This search targets a lattice parameter a of 3.187 Å (within 0.002 Å) for ZrHf (Cmmm), varying the pressure. All runs use PBE in CP2K 2026.2. Runs can be performed at 0, 1.5, 3 and 4.5 GPa, but not at any intermediate setting.

A first run at 3 GPa gives 3.170 Å. Given that pressure usually shortens the lattice parameters, we step from a result that is too low to 0 GPa. There we find 3.203 Å. Fitting a straight line to the last two runs gives about 1.5 GPa. Running at 1.5 GPa, the nearest setting, yields 3.186 Å. This matches the target of 3.187 Å within the tolerance, so the search ends.